A crystal with an electron affinity of 3.390 eV, within 0.100 eV, was searched for among 12 films with (110) faces. To this end, the electron affinity was computed with VASP 6.6.1, using HSE06, for one candidate at a time. All calculations were performed on geometries previously relaxed with PBE.

For each candidate, the band gap obtained in earlier calculations is summarized in the table below.

| candidate | crystal structure | film | band gap (eV) |
|---|---|---|---|
| InAgSe2(110) | I-42d | 6.6 Å | 2.21 |
| NaBr(110) | rock salt | 4.3 Å | 5.05 |
| Ge2N2O(110) | Imm2 | 5.9 Å | 2.64 |
| AlAs(110) | zinc blende | 22.3 Å | 1.69 |
| AlSb(110) | zinc blende | 19.8 Å | 1.32 |
| Mg3ZnO4(110) | P4/mmm | 10.7 Å | 3.94 |
| InAs(110) | zinc blende | 4.4 Å | 2.21 |
| CdS(110) | zinc blende | 18.7 Å | 2.34 |
| GaCuSe2(110) | I-42d | 4.0 Å | 2.79 |
| CuInS2(110) | I-42d | 7.9 Å | 1.67 |
| GaP(110) | zinc blende | 11.7 Å | 1.88 |
| HgSe(110) | zinc blende | 11.1 Å | 0.95 |

Candidates were selected with the help of earlier results for films with (110) faces, which show that a larger band gap mostly coincides with a smaller electron affinity.

Initially, InAgSe2(110) was calculated, and its electron affinity was found to be 4.066 eV.

A crystal with a larger band gap was required, since the result was too high. For GaCuSe2(110), with 2.79 eV, the calculation yielded 3.443 eV.

Agreement within the tolerance was thereby obtained, and the search among the crystals was ended after two runs.